Crystals of space group I-4: selection of a candidate by volume per atom

The question addressed is which of 9 crystals of space group I-4 reaches a volume per atom of 10.812 Å³, within 0.800 Å³. The volume per atom is obtained candidate by candidate from r2SCAN calculations in VASP. The mean atomic mass of each candidate is already known and is listed below.

| candidate | mean atomic mass (u) |
|---|---|
| In2CuAuS4 | 77.3 |
| NaIn2AgSe4 | 84.5 |
| Hf2SiGeO8 | 48.8 |
| ZnBeSn2As4 | 76.4 |
| ZnIn2S4 | 60.5 |
| Ge5SnPb4 | 131.1 |
| MgCu2GeSe4 | 67.5 |
| AlInAg2Te4 | 108.5 |
| CuAgHgSnS4 | 77.4 |

Among crystals of space group I-4, a higher mean atomic mass has in earlier results mostly gone with a larger volume per atom, and the selection is guided accordingly. For NaIn2AgSe4, the first candidate, the volume per atom comes out as 29.258 Å³. This is too high, so a crystal with a lower mean atomic mass is taken next. The choice is Hf2SiGeO8, with a mean atomic mass of 48.8 u, and it gives 9.978 Å³. According to a linear estimate based on the last two results, the target corresponds to a mean atomic mass of about 50.3 u. ZnIn2S4, at 60.5 u, is the closest candidate remaining and gives 24.164 Å³. On the basis of the results so far and the rule that guided the search, the wanted crystal should have a mean atomic mass between 48.8 u and 60.5 u. None of the remaining untried candidates lies in that range, so the search ends here without a match. The closest result was that of Hf2SiGeO8, with 9.978 Å³.